**Finding the pressure that gives TiSi2GeO8 (P-1) a desired density**

To find out which pressure gives TiSi2GeO8 (P-1) a density of 4.91 g/cm³, within 0.01 g/cm³, we carry out a series of PBEsol calculations in VASP. Calculations are available only at the following settings: 0, 4, 8, 12 and 16 GPa.

We begin at 0 GPa and obtain 4.76 g/cm³.

With the result too low, we can rely on a simple physical fact: pressure raises the density. The setting that this suggests next is 8 GPa, and it gives 4.91 g/cm³.

The result lies within the tolerance of the target value, so no further runs are needed.